The question here is which of 11 crystals that contain bismuth has a band gap of 1.627 eV, to within 0.100 eV. I calculated the band gap of the candidates one after another with LDA, using Quantum ESPRESSO 7.5. The structures used here had been relaxed with PBEsol in advance.

The table below gives the known mean atomic mass of every candidate.

```
candidate	mean atomic mass (u)
KHf2BiO6 (P4/mmm)	70
NaBi2 (cubic Laves)	147
NaBiTeSe (P3m1)	110
KBi2 (cubic Laves)	152
KSn2BiO6 (P4/mmm)	58
ScBiO3 (R3c)	60
BiSbTe2Se2 (Cm)	124
ScAl2BiO6 (R3)	40
RbBi2 (cubic Laves)	168
SiBi12O20 (I23)	87
ScBiO3 (P3m1)	60
```

For crystals that contain bismuth, previous results indicate that the band gap is mostly smaller when the mean atomic mass is higher. This guided my selection. I began with ScBiO3 (P3m1) and found a band gap of 1.367 eV. The value falls short of the target. I therefore chose a candidate with a lower mean atomic mass, namely KSn2BiO6 (58 u), and obtained 1.560 eV. This matches the target of 1.627 eV within the tolerance, so the search ended here after two runs.